# Finding the right biaxial strain in the (001) plane for a chosen minimum direct gap in Na3ClO (Pm-3m)

At which biaxial strain in the (001) plane does the minimum direct gap of Na3ClO (Pm-3m) reach 4.116 eV, give or take 0.008 eV? Calculations with G0W0@PBE in VASP can answer that. The crystal structures were relaxed beforehand with r2SCAN, a different method from the one used for these values. The choice is limited to the settings that can actually be calculated, namely 0, +0.5, +1 and +1.5 %.

At +1.5 %, the first calculation comes out at 4.008 eV. The opening run sat at one end of the range of settings, and its value was too low. With only one direction left to explore, we move to +0.5 %, which produces 4.115 eV. That is within the tolerance, so the search ends here after two runs.